We want the Fermi velocity of TiS2 (CdI2 type) at 3.03 ×10⁵ m/s, within 0.06 ×10⁵ m/s, and need the biaxial strain in the (0001) plane that gets us there. Method: LDA, program: SIESTA 5.4.2. The available settings are limited to -1.5, 0, +1.5 and +3 %, and the answer must be sought among these.

First run at 0 %: 3.77 ×10⁵ m/s. That is too high, and one run doesn't show which way to go, so we tried -1.5 % next. It gives 4.17 ×10⁵ m/s. The linear estimate says about +2.8 %. We ran the nearest available setting, +3 %, and got 3.02 ×10⁵ m/s. Close enough to 3.03 ×10⁵ m/s, so we're done.